Search among crystals of space group F-43m that contain platinum for a crystal with the wanted maximum atomic spin moment

Which of these 11 crystals of space group F-43m that contain platinum comes to a maximum atomic spin moment of 3.61 μB within 0.03 μB? Candidates are taken one at a time, with PBEsol calculations in GPAW.

Values of mean nearest-neighbour distance already calculated for the candidates:

```
candidate  mean nearest-neighbour distance (Å)
MnAlAgPt                                2.6822
MnAgPtGe                                2.7098
FePd2Pt                                 2.6506
MnNiPtGe                                2.5881
Mn2PtMo                                 2.6108
LiTiFePt                                2.5577
MnGaNiPt                                2.5818
Mn2CuPt                                 2.5798
MnAgPtPb                                2.8457
MnGaAgPt                                2.6865
MnAgPtSn                                2.7835
```

For crystals of space group F-43m that contain platinum, earlier data show a larger maximum atomic spin moment mostly accompanying a larger mean nearest-neighbour distance. That trend informs which candidate comes next.

We begin with Mn2CuPt. Its maximum atomic spin moment is calculated as 3.38 μB.

Since that is too low, Mn2PtMo is run next for its larger mean nearest-neighbour distance (2.6108 Å). It gives 3.03 μB.

Against expectation, Mn2PtMo lands further from the target. Mean nearest-neighbour distance is evidently not the only factor, and the search continues. Since that is too low, MnAlAgPt is run next for its larger mean nearest-neighbour distance (2.6822 Å). It gives 3.56 μB.

Linear estimate from the last two results: a mean nearest-neighbour distance of about 2.6889 Å. The closest remaining candidate is MnGaAgPt, at 2.6865 Å, which gives 3.60 μB.

That is the one. Four runs in all.